The question is which of 11 crystals of space group I4/mmm that contain aluminium has a density of 2.313 g/cm³, within 0.200 g/cm³. The density is calculated with PET-OMat-S in UPET 0.3.1, one candidate at a time.

For each candidate, the mean atomic mass is already known. It is given below.

```
candidate  mean atomic mass (u)
AlIn2                      85.5
TiAl2W                     71.4
Al2NiPt5                  136.0
AlCd2                      83.9
AlGa2                      55.5
MgAl2                      26.1
YAl8Co4                    41.6
Al3Sn                      49.9
AlTl2                     145.2
AlNi2                      48.1
AlGa2Co3                   57.2
```

For crystals of space group I4/mmm that contain aluminium, earlier results link the mean atomic mass to the density. A higher mean atomic mass mostly means a higher density. Candidates are chosen accordingly. The first candidate is TiAl2W. Its density comes out as 7.590 g/cm³. The value lies above the target. So the next candidate should have a lower mean atomic mass. YAl8Co4 is chosen, at 41.6 u. Its result is 4.841 g/cm³. Since the value is too high, MgAl2 follows. Its mean atomic mass of 26.1 u is lower. The calculation gives 2.383 g/cm³. This is the crystal looked for. The search concludes.